Calculations with PW91 in GPAW 26.7.0 were made, one candidate at a time, to find which of 13 single layers reached an electron affinity of 2.7 eV, within 0.1 eV. The structures used here had previously been relaxed with PBEsol.

For each candidate, the band gap from earlier calculations is collected in the table below.

\begin{tabular}{lr}
\hline
candidate & band gap (eV) \\
\hline
TaReSe2S2 & 1.3 \\
BiSbSe3 & 0.7 \\
GaS & 2.6 \\
BiSb3Se6 & 0.6 \\
SnSO4 & 4.4 \\
BiSb3Te6 & 0.8 \\
KBiCl4 & 2.7 \\
MgCdCl4 & 4.3 \\
BiSb3S6 & 0.7 \\
CaMg2Br6 & 4.7 \\
Ti2Se3S & 0.4 \\
GaIn2S3 & 2.1 \\
WMoS4 & 1.8 \\
\hline
\end{tabular}

In selecting candidates, I relied on the trend found earlier for single layers: those with a larger band gap mostly showed a smaller electron affinity.

The search began with GaIn2S3, which gave 4.3 eV.

As the result lay above the target, CaMg2Br6 was taken next for its larger band gap of 4.7 eV, and it gave 2.7 eV.

The search therefore ended with this crystal, which came within the tolerance of the target.